At which biaxial strain in the (001) plane does the in-plane stress of Sr2SnO4 (I4/mmm) come to 1.470 GPa, within 0.300 GPa? Calculations with PBE in Quantum ESPRESSO are used to answer this. Results can be obtained for -1.5, -0.75, +0.75 and +1.5 %, and for no setting in between or beyond.

At +1.5 %, the first calculation gives 2.741 GPa. The last result is too high. Given that more stretching needs more tensile stress, the search moves to +0.75 %. This setting yields 1.427 GPa. The result lies close enough to the target of 1.470 GPa, so no further run is needed. From interpolation between the calculated points, 1.470 GPa corresponds to roughly +0.775 %.